# Which of the crystals that contain aluminium has the wanted minimum direct gap

Using optB86b-vdW in VASP 6.6.1, we calculate the minimum direct gap of candidates from a set of 14 crystals that contain aluminium, one at a time, until one lies within 0.1 eV of 1.4 eV.

From earlier calculations we already know the mean nearest-neighbour distance of every candidate. The values are collected here:

| candidate | structure | mean nearest-neighbour distance (Å) |
|---|---|---|
| Sc2AlN3 | I4/mmm | 2.10 |
| InAlSb2 | R3m | 2.72 |
| AlGa3P4 | P3m1 | 2.37 |
| Ga3AlAs4 | P3m1 | 2.47 |
| Al2GaInN4 | I-4 | 1.94 |
| LaAlO3 | cubic perovskite | 2.05 |
| AlB3N4 | P-6m2 | 1.57 |
| ScAlN2 | P4/mmm | 2.16 |
| InAlN2 | P3m1 | 1.96 |
| AlB2N3 | I-4m2 | 1.65 |
| Sc3AlN4 | R-3m | 2.18 |
| Al4TeSeS2 | P3m1 | 2.45 |
| AlN | rock salt | 2.03 |
| Al2TeSe | R3m | 2.56 |

Among crystals that contain aluminium, a larger mean nearest-neighbour distance mostly goes with a smaller minimum direct gap, according to earlier results. That helps us decide which candidate to try.

1. The first candidate is Al4TeSeS2, and its minimum direct gap comes out as 1.1 eV.
2. Since the result is too low, the next candidate should have a smaller mean nearest-neighbour distance. We take AlGa3P4 (2.37 Å) and get 1.4 eV.

Its value is close enough to 1.4 eV, which makes it the crystal we wanted. The search took two runs.